At what pressure does the lattice parameter c of Zn2GaAgO4 (P2/m) reach 6.2690 Å, within 0.0020 Å? Calculations with PET-OMat-S in UPET are used to answer this. Calculations are available only at 0, 2, 4 and 6 GPa.

We start at 0 GPa, which gives 6.3058 Å. The value so far is too high. Since pressure usually shortens the lattice parameters, the next setting is 4 GPa, which gives 6.2803 Å. A straight line through the two latest runs meets the target at roughly 5.8 GPa. The next run is therefore at 6 GPa, the nearest available setting, giving 6.2688 Å. The result lies within the tolerance, so the search stops here.